Search for the biaxial strain in the (0001) plane at which MoSe2 (R3m) reaches a given band gap

For MoSe2 (R3m), the biaxial strain in the (0001) plane is varied until the band gap comes to 0.791 eV within 0.010 eV. Runs use CP2K 2026.2 with LDA. Only the settings -3, -2, -1 and 0 % are available for runs.

A first run at 0 % yields 0.765 eV. The first run was made at an end of the range, and its value falls short of the target. This leaves settings on one side only, and -1 %, run next, gives 0.814 eV. The search ends without a match: the results for -1 % and 0 %, adjacent settings, lie on either side of 0.791 eV, yet both miss the tolerance. -1 % comes closest, giving 0.814 eV. Interpolating linearly between them gives about -0.5 %.